# A wanted mean nearest-neighbour distance among crystals that contain silicon: search notes

Aim: find which of 14 crystals that contain silicon reaches a mean nearest-neighbour distance of 2.405 Å, give or take 0.030 Å. Method PET-OMat-S, program UPET, one crystal at a time. The mean atomic mass is already known for every candidate:

```
candidate,structure,mean atomic mass (u)
Si2Ge3Sn,P3m1,65.5
LaIr3SiGe,P6/mmm,136.0
Ni2Pd2SiGe,P-6m2,71.8
PrAg2Si2,I4/mmm,82.6
NbNiSi4,R-3m,44.0
MgZnSi2N4,Pc,25.2
AlCo4Si3Ge4,I-42m,53.1
Si3Ge,C2,39.2
HfV3Si3Ge,Pm,61.0
V6SiGe,Pm-3,50.8
LaNiPtSi2,I4mm,89.8
Si2CN4,Aea2,17.7
CrSi2,P6_222,36.1
Si6GeSn5,P31m,69.6
```

Among crystals that contain silicon, a higher mean atomic mass has mostly gone with a larger mean nearest-neighbour distance in earlier results, so I let the mean atomic mass guide my choice.

For LaNiPtSi2, the first candidate, the mean nearest-neighbour distance is 2.534 Å. Too high, so next a crystal with a lower mean atomic mass: PrAg2Si2, at 82.6 u. It gives 2.629 Å. The result for PrAg2Si2 moved away from the target, against the rule of thumb, so mean atomic mass is not all that counts. I carry on. Since the value is too high, I pick HfV3Si3Ge, whose mean atomic mass is lower at 61.0 u. Result: 2.482 Å. Drawing a straight line through the last two points, I expect the target near a mean atomic mass of 49.7 u. I take V6SiGe (50.8 u) and get 2.396 Å. This is the crystal I was looking for, and the search ends after four runs.